**Finding a wanted band gap among films that contain scandium**

One candidate at a time, PBE runs in VASP 6.6.1 look for a crystal among 10 films that contain scandium with a band gap of 0.36 eV, within 0.09 eV. Earlier calculations already provide the mean nearest-neighbour distances of the candidates, shown here:

| candidate | crystal structure | film | mean nearest-neighbour distance (Å) |
|---|---|---|---|
| ScTiN2(010) | Pmmn | 6.6 Å | 2.12 |
| ScAlInN3(100) | – | 10 Å, Sc at the surface | 1.98 |
| Y2ScNbO7(010) | Cm | 9.6 Å | 1.96 |
| Sc4Zr2Al3(11-20) | – | 7 Å, Zr at the surface | 2.90 |
| Sc2AlIn2N5(010) | Imm2 | 9.2 Å | 2.18 |
| Ca2Sc4Al3(11-20) | – | 7 Å, Ca at the surface | 2.90 |
| ScAl2GaN4(010) | Cm | 6.5 Å | 1.87 |
| ScAuGe(110) | half-Heusler | 4.4 Å | 2.66 |
| Y2Sc3N5(100) | C2/m | 4.8 Å | 2.07 |
| ScInO3(100) | C2/m | 17.5 Å | 2.07 |

For films that contain scandium, earlier results suggest that the band gap is mostly smaller where the mean nearest-neighbour distance is larger, so the choice follows the mean nearest-neighbour distance.

First candidate: Y2ScNbO7(010), with a band gap of 3.68 eV. The result is too high. Next comes Sc4Zr2Al3(11-20), whose mean nearest-neighbour distance is larger (2.90 Å). It gives 0.00 eV. To go up, the next choice is ScAuGe(110), whose mean nearest-neighbour distance of 2.66 Å is smaller. It gives 0.36 eV. This crystal fits the target, so the search stops here.